Matching a target change in volume per atom within a set of aluminium-doped crystals that contain carbon

The task is to find, among 10 aluminium-doped crystals that contain carbon, a crystal with a change in volume per atom of 1.091 %, within 0.100 %. Each candidate is calculated in turn with PBEsol in VASP 6.6.1. From earlier calculations we already know the distance to the site's neighbours of each candidate:

```
candidate	crystal structure	defect	mean distance to neighbours (Å)
SiC	Cm	Al-doped, cell of 24 atoms	1.9523
Si6SnC	P1	Al-doped, cell of 32 atoms	2.5114
TaSi3Ge2C2	Cm	Al-doped, cell of 24 atoms	1.9403
Sn2PbC3	P3m1	Al-doped, cell of 24 atoms	2.0645
NbSiC2	R3m	Al-doped, cell of 28 atoms	2.0513
Si3Ge3C2	P3m1	Al-doped, cell of 32 atoms	2.0967
SnGeSiC	P6_3mc	Al-doped, cell of 32 atoms	2.4255
TiSiC2	P3m1	Al-doped, cell of 36 atoms	1.9936
Si4GeC3	P-43m	Al-doped, cell of 32 atoms	2.1302
GeC3O8	C2	Al-doped, cell of 24 atoms	1.7401
```

Earlier results give us a hint for aluminium-doped crystals that contain carbon. Those whose distance to the site's neighbours is larger mostly have a change in volume per atom that is smaller, so we pick candidates with that in mind. Our first calculation is for Al-doped TiSiC2, and it gives a change in volume per atom of 0.078 %. The value falls short, so we look for a smaller distance to the site's neighbours. Al-doped SiC has 1.9523 Å and gives 1.023 %. That matches the target of 1.091 %, so this is the crystal we were looking for, found after two runs.